**Which crystal to pick among crystals that contain indium for a target maximum zone-centre phonon frequency without LO shift**

This entry follows a search among 10 crystals that contain indium for a maximum zone-centre phonon frequency without LO shift of 551 cm⁻¹, to within 20 cm⁻¹. Each candidate was calculated in turn with PET-OMAD-S in UPET.

The table lists the mean nearest-neighbour distance of the candidates, as obtained in earlier calculations.

```
candidate    structure  mean nearest-neighbour distance (Å)
Sc4GaIn2N7        I4mm                               2.1734
AlInSbN           P3m1                               2.1567
AlIn2SbN2         P3m1                               2.1825
Ga2InP3           P3m1                               2.3831
YGaInN3           Imm2                               2.2059
In5Sb2P3         I-4m2                               2.6190
GaInBiAs          Pmm2                               2.6078
Al2GaIn3Sb6       P3m1                               2.7157
YIn2BN4         I4/mmm                               1.8719
Al2InP3           Imm2                               2.3907
```

For crystals that contain indium, previous calculations suggest a simple rule: where the mean nearest-neighbour distance is larger, the maximum zone-centre phonon frequency without LO shift is mostly lower. The next candidate is picked accordingly.

Starting with GaInBiAs, the calculated maximum zone-centre phonon frequency without LO shift is 209 cm⁻¹.

Too low, so we looked for a smaller mean nearest-neighbour distance. The choice is AlIn2SbN2, whose mean nearest-neighbour distance is 2.1825 Å, and the result is 540 cm⁻¹.

That matches the target of 551 cm⁻¹, and the search ends with this crystal.